Worked example: the strain along the line at right angles to a shortest lattice vector under uniaxial stress at which SnPbO2 (single layer) reaches a given mean nearest-neighbour distance

For SnPbO2 (single layer) we seek the strain along the line at right angles to a shortest lattice vector under uniaxial stress that brings its mean nearest-neighbour distance to 2.2300 Å, allowing a tolerance of 0.0005 Å. The calculations are run with MACE-MPA-0 in MACE. Runs are available at 0, +0.5, +1 and +2 % only, so the answer must be sought among these settings.

The first run, at 0 %, gives 2.2275 Å. As the current value is too low and stretching a crystal usually moves its atoms apart, the search moves to +1 %. This gives 2.2332 Å. From a linear estimate, about +0.44 % should hit the target. The closest available setting is +0.5 %, and its result is 2.2303 Å. This lies within the tolerance, so we are finished after three runs.